# Screening crystals of space group P6_3/mmc that contain carbon for a target maximum zone-centre phonon frequency without LO shift

This section reports on a search among 13 crystals of space group P6_3/mmc that contain carbon for one with a maximum zone-centre phonon frequency without LO shift of 638 cm⁻¹, with a tolerance of 6 cm⁻¹. Each candidate is calculated in turn with PET-OMat-S in UPET.

Earlier calculations give the following values of the bulk modulus for the candidates.

| candidate | bulk modulus (GPa) |
|---|---|
| LuIn3C3 | 105.8 |
| ScMoC2 | 219.9 |
| Zr3CN2 | 225.5 |
| ScIn3C3 | 106.4 |
| Zr2NbC | 137.2 |
| AlMo4C3 | 212.9 |
| ScReC2 | 263.1 |
| Zr2TaC | 148.0 |
| ScWC2 | 232.0 |
| TiIn3C3 | 96.2 |
| Fe3GeC2 | 176.1 |
| ScTaC2 | 218.6 |
| Zr2AgC | 109.8 |

The choice among the candidates draws on earlier results for crystals of space group P6_3/mmc that contain carbon, in which those with a higher bulk modulus mostly also have a higher maximum zone-centre phonon frequency without LO shift.

The first candidate is LuIn3C3, whose maximum zone-centre phonon frequency without LO shift comes out as 574 cm⁻¹. Because the result is too low, a candidate with a higher bulk modulus followed, namely Zr2TaC with 148.0 GPa. The calculated value is 540 cm⁻¹. The result for Zr2TaC moved away from the target, contrary to the rule of thumb, which indicates that bulk modulus is not the only factor. The search continues. As the value is too low, the search moved to a higher bulk modulus, taking ScWC2 (232.0 GPa). The outcome was 692 cm⁻¹. The last two results, taken on a straight line, point to a bulk modulus of approximately 202.2 GPa. This is best matched among the remaining crystals by AlMo4C3, with 212.9 GPa. The result was 638 cm⁻¹. This crystal is therefore the one sought, and the search is concluded after four runs.